# Control of maximum zone-centre phonon frequency without LO shift in BN (P6_3/mmc) by biaxial strain in the (0001) plane

At which biaxial strain in the (0001) plane does the maximum zone-centre phonon frequency without LO shift of BN (P6_3/mmc) come to 1264 cm⁻¹, within 6 cm⁻¹? This question is addressed by rev-vdW-DF2 calculations performed with VASP. Runs are available exclusively at -0.75, 0, +0.75 and +1.5 %, and no intermediate settings were examined.

At 0 %, the first run returns 1346 cm⁻¹.

As the result lies above the target and the direction of change is not yet known, a second calculation is carried out at -0.75 %. It gives 1388 cm⁻¹.

From a linear estimate through the last two points, the target should lie at roughly +1.46 %. At +1.5 %, the closest available setting, we obtain 1265 cm⁻¹.

Agreement with 1264 cm⁻¹ is thus achieved within the tolerance, concluding the search after three runs.